At which biaxial strain in the (100) plane does the minimum direct gap of CdP2 (Pna2_1) reach 1.776 eV, within 0.020 eV? PBEsol calculations in VASP 6.6.1 answer this. The accessible settings are limited to -1, 0, +1 and +2 %.

A first calculation at 0 % returns 1.687 eV.

The value lies below the target. With one point the direction is unknown, so a second run follows at +1 %, giving 1.568 eV.

A straight line through the two latest results meets the target near -0.7 %, so the next run uses -1 % and gives 1.784 eV.

This is within the tolerance, so the search ends.